This brief looks for the thickness of a film with (010) faces at which VTlO3 (Pbcm) has a minimum direct gap of 3.094 eV, to within 0.020 eV. The calculations use PBEsol and are run with the unnamed plane-wave code. For reference, the available settings are 5.5, 11, 16.4 and 21.9 Å, and no others.

A first run is made at 16.4 Å. The result is 2.686 eV. With the value too low and only one point so far, we add a run at 5.5 Å, which gives 3.096 eV. The result meets the target within the tolerance, which ends the search after two runs.